Finding the biaxial strain in the (0001) plane that gives WMoSeS3 (P3m1) the strain normal to the plane I want

Which biaxial strain in the (0001) plane brings the strain normal to the plane of WMoSeS3 (P3m1) to -0.60 %, within 0.06 %, can be answered with GFN1-xTB calculations in tblite, and that is what was done here. The calculations can only be done at -2, -1, +1 and +2 %, not at values in between.

Starting at -1 %, the calculation yields 0.29 %. The value so far is too high, and since a crystal that is stretched in a plane usually gets thinner across it, the next setting to try is +2 %, which gives -0.60 %. The result is within the tolerance, which ends the search after two runs.